We have 11 crystals that contain silicon and want one with a band gap of 2.24 eV, give or take 0.10 eV. Each candidate gets its own PBE calculation in SIESTA. We take the structures as relaxed with LDA and do not relax them again. The search can draw on the mean atomic mass, known for all candidates and listed below.

| candidate | structure | mean atomic mass (u) |
|---|---|---|
| WSiGe | I4mm | 94.85 |
| HfSi5N8 | Pm | 30.78 |
| ScNbSiGeO8 | I-4m2 | 30.55 |
| SiC | P6_3mc | 20.05 |
| Lu2Si3O9 | P6_3/mcm | 41.30 |
| CoAu6Si | P4/mmm | 158.60 |
| Co3NiSi8 | Cmmm | 38.35 |
| PdIr3Si8 | Cmmm | 75.65 |
| YNbSiGeO8 | I-4m2 | 34.21 |
| SiPbO4 | Pmn2_1 | 49.88 |
| SnSiO4 | Cmmm | 35.13 |

The search draws on a trend in earlier results for crystals that contain silicon. Those with a higher mean atomic mass mostly show a smaller band gap. The search starts with CoAu6Si. Its band gap is 0.00 eV. Too low. We turn to PdIr3Si8, whose mean atomic mass is lower at 75.65 u, and obtain 0.00 eV. Since the value lies below the target, we choose SiC for its lower mean atomic mass, 20.05 u. Its result is 2.23 eV. The result meets the target of 2.24 eV, so this crystal is the answer.